**Finding the share of Sb replaced by As at which AlGa2InSb4 (Cm) reaches a wanted estimated Vickers hardness**

This search targets an estimated Vickers hardness of 2.49 GPa (within 0.06 GPa) for AlGa2InSb4 (Cm), varying the share of Sb replaced by As. All runs use SevenNet-l3i5 in SevenNet. Runs can be performed at 0, 25, 50 and 75 %, but not at any intermediate setting.

Our first run is at 75 % and gives 3.70 GPa. A value that is too high at an end setting leaves only one direction open. Moving that way, we try 25 % next and find 2.73 GPa. The last step went the right way but not far enough, so we go on to 0 %, which gives 2.47 GPa. That result meets the target of 2.49 GPa within the tolerance, and we stop after three runs. An interpolation between runs places exactly 2.49 GPa near 1.9 %.